For In3Ni2 (P-3m1), the thickness of a film with (0001) faces giving a density of states near the Fermi level of 0.366 states/eV per atom within 0.020 states/eV per atom is located with PBEsol calculations in SIESTA 5.4.2. The calculations use structures previously relaxed with PBE. Computations were restricted to 5.4, 10.7, 16.1 and 21.5 Å.

The first run, at 16.1 Å, gives 0.401 states/eV per atom. Too high, but with one run the direction is unknown. A second run at 10.7 Å gives 0.506 states/eV per atom. Wrong direction, so we turn to 21.5 Å, on the other side, which gives 0.360 states/eV per atom. This meets the target within tolerance, which ends the search.